A crystal with a volume per atom of 28.85 Å³, within 0.60 Å³, was sought among 9 crystals of space group P6_3mc. The volume per atom was calculated for one candidate after another with r2SCAN in VASP.

The following table lists the mean atomic mass of each candidate, as already known:

```
candidate  mean atomic mass (u)
NbTlC2                       80
TiAlWC                       68
Ge3C                         57
MgCd2Se3                     81
ZnHgS2                       83
NbGaC2                       47
NbInC2                       58
ZnTe                         96
Ba3BPO7                      47
```

The candidates were chosen with the help of earlier results for crystals of space group P6_3mc, in which a higher mean atomic mass mostly goes together with a larger volume per atom.

The first calculation was done for TiAlWC and gave a volume per atom of 13.32 Å³. To bring the result up, ZnTe was taken next, as its mean atomic mass of 96 u is higher. It gave 28.60 Å³. The tolerance is met, so this is the crystal that was being looked for.